The aim is to find, among 13 crystals of four elements, one with a volume per atom of 30.2 Å³, within a tolerance of 0.7 Å³. The calculations use PET-OMAD-S in UPET 0.3.1 and are done one candidate at a time. The following table lists the known mean atomic mass of each candidate.

```
candidate   structure  mean atomic mass (u)
AlGaHgS4          I-4                  60.8
HgSnTeS           R3m                 119.7
TiCd2SnO6          R3                  48.7
Ga2In2AsN3         Cm                  60.8
ZrMoSi2Ge2       Amm2                  64.8
MgCdTeS          P3m1                  74.1
PdPt3SiGe3         Pm                 117.2
Sr2NbAlO6      P4/mmm                  39.1
Al2GaIn3N6       P31m                  46.0
Ga5InAs4N2         Pm                  65.9
Zr2HfTiN4        Cmmm                  58.1
La3Ge2N3O4       Immm                  55.7
GeSn4PbTe6       C2/m                 126.7
```

The choice is guided by what earlier results show for crystals of four elements: where the mean atomic mass is higher, the volume per atom is mostly larger as well.

Starting with MgCdTeS, we obtain 28.4 Å³.

Too low. Moving to a higher mean atomic mass, the search takes PdPt3SiGe3, at 117.2 u, which returns 15.8 Å³.

PdPt3SiGe3 moves the result away from the target, against what its mean atomic mass would suggest. The search continues with this in mind. Since the value falls short of the target, GeSn4PbTe6 was taken next because of its higher mean atomic mass of 126.7 u. The result is 30.5 Å³.

The search therefore ends with this crystal.